Unnamed-code calculations with PBEsol guide the search. The target is a mean nearest-neighbour distance of 2.4679 Å for Si3Sn (Fmm2), within 0.0050 Å. We vary the share of Si replaced by Ge. We can run the calculation only at 0, 33.3, 66.7 and 100 %.

Run one uses 100 % and yields 2.5153 Å. The first run used a setting at one end of the range and gave a value that is too high. Only settings on one side remain. The next run therefore uses 33.3 %, which gives 2.4448 Å. The last two runs give a linear estimate of about 55 %. We choose 66.7 %, the closest setting, and find 2.4671 Å. This is close enough. We end the search here.